For Si8Ge3C (Cm), the mean nearest-neighbour distance is to reach 2.2176 Å, within 0.0005 Å. The strain along [100] under uniaxial stress needed for this is found with PET-OMAD-S calculations in UPET. Runs are available only at -4.5, -3, -1.5 and 0 %.

The first run, at −3 %, gives 2.2103 Å. The result so far is too low. Since stretching a crystal usually moves its atoms apart, the next setting is 0 %. It gives 2.2178 Å. The result is close enough to the target. The search took two runs. Interpolation between the runs puts the exact value of 2.2176 Å at about −0.08 %.